Which of 9 crystals that contain fluorine has a Grüneisen parameter of 1.56, to within 0.02, is determined by calculating one candidate after another with PET-OMAD-S in UPET.

The bulk modulus of each candidate, known from earlier calculations, is listed in the following table.

```json
[
  {"candidate": "CsK3F4", "structure": "Pm-3m", "bulk modulus (GPa)": 28.07},
  {"candidate": "Ba3SrF8", "structure": "Pm-3m", "bulk modulus (GPa)": 58.65},
  {"candidate": "LiHF2", "structure": "R-3m", "bulk modulus (GPa)": 50.18},
  {"candidate": "RbMgF3", "structure": "cubic perovskite", "bulk modulus (GPa)": 71.71},
  {"candidate": "CdPtF6", "structure": "R-3", "bulk modulus (GPa)": 28.00},
  {"candidate": "Na4HF3", "structure": "Pm-3m", "bulk modulus (GPa)": 38.46},
  {"candidate": "Na2HF", "structure": "P4/mmm", "bulk modulus (GPa)": 29.86},
  {"candidate": "BaCuSF", "structure": "P4/nmm", "bulk modulus (GPa)": 63.96},
  {"candidate": "Ba3PbF8", "structure": "Pm-3m", "bulk modulus (GPa)": 58.74}
]
```

The choice of the next candidate was guided by earlier results for crystals that contain fluorine, according to which the Grüneisen parameter mostly rises with the bulk modulus.

A first calculation is performed for RbMgF3 and yields a Grüneisen parameter of 1.60. This result is too high, so a crystal with a lower bulk modulus is taken next: BaCuSF, with a bulk modulus of 63.96 GPa. It gives 1.72. For BaCuSF, the deviation from the target increased rather than decreased, indicating that the bulk modulus does not fully account for the result. The search proceeds nonetheless. As the value exceeds the target, a candidate with a lower bulk modulus is chosen, namely Ba3SrF8 (58.65 GPa), which yields 1.83. Contrary to the expected trend, the value for Ba3SrF8 lies further from the target. This shows that the bulk modulus is not the only relevant factor, and further candidates are calculated. A crystal with a lower bulk modulus is required because the result lies above the target. LiHF2, with a bulk modulus of 50.18 GPa, is calculated next and gives 1.56. This crystal is thus the one sought, and no further candidates were calculated. In total, four runs were made.